Search for the pressure that gives GaBSbN (Pmm2) a target lattice parameter a

At which pressure does GaBSbN (Pmm2) have a lattice parameter a of 2.6806 Å? A deviation of up to 0.0003 Å is accepted. The search uses rev-vdW-DF2 calculations run in VASP 6.6.1. Runs are possible only at the following settings: 0, 1.5, 3 and 6 GPa.

The first setting is 0 GPa. It yields 2.6852 Å.

The last result was too high. It follows from physics that pressure usually shortens the lattice parameters. The search accordingly proceeds to 1.5 GPa. The run gives 2.6811 Å.

The target is still ahead in the same direction. The run at 3 GPa gives 2.6797 Å.

Between 1.5 GPa and 3 GPa there is no further setting. Their results enclose the target of 2.6806 Å. Each result is outside the tolerance. The nearest is 1.5 GPa. It gives 2.6811 Å. The target would be reached at about 2.0 GPa on a straight line.